Among 11 crystals that contain tungsten, we seek one with a phonon-limited resistivity at 300 K of 39.8 μΩ cm ± 1.0 μΩ cm, computing candidates in turn with PBEsol using the unnamed code. Earlier calculations give the Fermi velocity of each candidate:

| candidate | mean Fermi velocity (×10⁵ m/s) |
|---|---|
| W2Mo (I4/mmm) | 7.43 |
| WGe2 (I4/mmm) | 4.67 |
| W2SiB (P-6m2) | 3.85 |
| RhIrWMo (Pmmm) | 7.05 |
| TaW3 (Cmmm) | 7.50 |
| VWPC (R3m) | 3.52 |
| PtWGe2 (Heusler) | 6.61 |
| TiIr2W (P4/mmm) | 4.21 |
| TaNb2W (Heusler) | 6.32 |
| TiIrWMo (F-43m) | 3.65 |
| TaWC2 (Imm2) | 3.37 |

Earlier results for crystals that contain tungsten show that a higher Fermi velocity mostly goes with a lower phonon-limited resistivity at 300 K, which guides the choice.

The calculation begins with RhIrWMo and yields 7.0 μΩ cm.

The value is too low. VWPC, with a lower Fermi velocity (3.52 ×10⁵ m/s), gives 39.5 μΩ cm.

This crystal is the one sought, and the search ends.